Calculations with PET-MAD-S 1.6, performed in UPET 0.3.1, are used to locate the strain along [11-20] under uniaxial stress at which Ti3AlC2 (P6_3/mmc) has a mean nearest-neighbour distance of 2.2343 Å, within 0.0006 Å. Within this study, a crystal can be computed at 0, +1, +2 and +3 % only.

Starting at +3 % gives a value of 2.2230 Å.

The search began at the very edge of the available settings, and that first result fell short. The next step was therefore +1 %, and it produced 2.2305 Å.

On a linear estimate from the last two runs, the target lies near 0.0 %. The nearest setting on offer is 0 %, with a result of 2.2342 Å.

The result falls within the tolerance, which concludes the search.